The question here is which of 15 films with (10-10) faces has a surface energy of 0.47 J/m² to within 0.09 J/m². We calculate the surface energy candidate by candidate with MACE-MPA-0, using MACE.

We start from the mean nearest-neighbour distance values of the candidates, which earlier calculations have already provided.

```
candidate,crystal structure,film,mean nearest-neighbour distance (Å)
ScTe(10-10),NiAs type,3.5 Å,2.91
CoCu(10-10),P-3m1,4.3 Å,2.43
TaN(10-10),P-62m,6.0 Å,1.96
In6Sb3AsP2(10-10),P31m,13.4 Å,2.64
Ti2CrN3(10-10),P-3m1,7.8 Å,1.95
Na2Li4InSb(10-10),R-3m,6.9 Å,2.87
Al5GaN6(10-10),P31m,9.4 Å,1.86
Sc2GaInO6(10-10),P-3m1,8.7 Å,2.05
GaInCu2O4(10-10),P-3m1,10.9 Å,1.91
CuScO2(10-10),R-3m,3.7 Å,1.89
AlAuO2(10-10),P6_3/mmc,12.7 Å,1.97
Sc2InN3(10-10),P-3m1,14.0 Å,2.16
AlNi(10-10),R-3m,4.7 Å,2.40
MnZnTe2(10-10),P-3m1,7.1 Å,2.77
CdTe(10-10),wurtzite,8.1 Å,2.81
```

Among films with (10-10) faces, a larger mean nearest-neighbour distance has mostly gone together with a lower surface energy in earlier results. This trend guides which candidate we try next.

The first candidate is AlNi(10-10), with a surface energy of 1.43 J/m². This is too high, so we turn to a crystal with a larger mean nearest-neighbour distance: Na2Li4InSb(10-10), whose mean nearest-neighbour distance is 2.87 Å. It gives 0.51 J/m². This is within the tolerance of the target value, so this crystal is the one we were looking for, found after two runs.